**Finding the biaxial strain in the (001) plane that gives Na2Li4HgPb (P4/mmm) a target mean nearest-neighbour distance**

The task is to find the biaxial strain in the (001) plane at which Na2Li4HgPb (P4/mmm) has a mean nearest-neighbour distance of 3.029 Å, to within 0.002 Å. The calculations use BLYP in SIESTA. Our choice is restricted to -0.8, 0, +0.8 and +1.6 %, because these are the only settings at which a run can be done.

The first run, at −0.8 %, gives 3.020 Å. The value so far is too low. Since stretching a crystal usually moves its atoms apart, the next run uses 0 %, which gives 3.029 Å. The target is met at 0 %, where the result is 3.029 Å. In all we needed two runs.